The task: find, among 10 crystals of space group I-4m2, one with a density of 4.83 g/cm³, to within 0.10 g/cm³. Each candidate is calculated separately with PBEsol in SIESTA. Known in advance: the mean atomic mass of each candidate. Here it is:

```
candidate	mean atomic mass (u)
ZrHfO4	56
Hg7Se2S5	123
Zn2Cd3Te4Se	106
GeBi2S4	88
BaMgSi3	49
GeBi2Se4	115
NbFeO4	35
GaSi	49
AlGa2As3	65
GeBi2Te4	143
```

We use a trend from earlier results. In crystals of space group I-4m2, the density is mostly higher when the mean atomic mass is higher.

We calculate Hg7Se2S5 first. It gives 7.66 g/cm³.

The result is above the target. Next: a crystal with a lower mean atomic mass, namely NbFeO4 (35 u). Result: 4.83 g/cm³.

The result is within the tolerance of the target. We have found the crystal.